# The maximum atomic spin moment of crystals of space group P3m1 that contain sulfur and the search for a prescribed value

The aim is to identify, among 11 crystals of space group P3m1 that contain sulfur, one with a maximum atomic spin moment of 0.40 μB within 0.10 μB. The candidates are calculated one after the other with PBE in CP2K 2026.2. The geometries had been obtained in advance by relaxation with rev-vdW-DF2.

From earlier calculations, the density of states near the Fermi level is known for each of the candidates. The table below gives these values.

| candidate | DOS within 0.2 eV of the Fermi level (states/eV per atom) |
|---|---|
| Re2SeS3 | 0.8 |
| CrSbS3 | 0.4 |
| VSbS3 | 0.2 |
| ReSnSeS3 | 0.4 |
| ReSnS4 | 0.4 |
| VMoSe3S | 0.2 |
| Ti2CrSe4S2 | 0.4 |
| ReSnSe2S2 | 0.4 |
| ReMoSeS3 | 0.5 |
| Ti2VSe4S2 | 0.3 |
| PdReSe2S2 | 1.0 |

Among crystals of space group P3m1 that contain sulfur, earlier results indicate that the maximum atomic spin moment is mostly smaller where the density of states near the Fermi level is higher. The candidates are selected with this in mind.

For the first candidate, Ti2VSe4S2, the calculation gives 1.38 μB. To lower the result, a crystal with a higher density of states near the Fermi level is required, and CrSbS3, with 0.4 states/eV per atom, is selected. It gives 3.43 μB. The result obtained for CrSbS3 does not follow the expected trend and moves away from the target. Hence the density of states near the Fermi level is not all that counts, and additional candidates are calculated. A crystal with a higher density of states near the Fermi level is needed because the last value is too high. The choice falls on PdReSe2S2 (density of states near the Fermi level 1.0 states/eV per atom), which gives 0.00 μB. Since the value falls short of the target, a candidate with a lower density of states near the Fermi level is chosen, namely Re2SeS3 (0.8 states/eV per atom). The calculation yields 0.33 μB. Since this value lies within the tolerance, the crystal is identified as the one that was sought, four runs having been made in all.